### The biaxial strain in the (0001) plane needed for a target volume per atom in TaAs (WC type)

The question for this entry: at which biaxial strain in the (0001) plane does the volume per atom of TaAs (WC type) reach 17.45 Å³, within 0.07 Å³? We answer it with optB88-vdW calculations in CP2K. The setup allows runs at -3, -1.5, 0, +1.5 and +3 % and at nothing in between.

The first run, at 0 %, gives 17.80 Å³. Our last value was too high, and since stretching a crystal usually gives it more volume, we know where to look next. The run at -3 % gives 17.16 Å³. From the last two runs, a straight line predicts the target at roughly -1.6 %. The nearest setting on offer is -1.5 %. It yields 17.47 Å³. This is within the tolerance, and the search is complete after three runs.

For reference, here are all the runs from this entry, in the order they were done.

\begin{tabular}{lr}
\hline
strain (\%) & volume per atom (Å³) \\
\hline
0 & 17.80 \\
-3 & 17.16 \\
-1.5 & 17.47 \\
\hline
\end{tabular}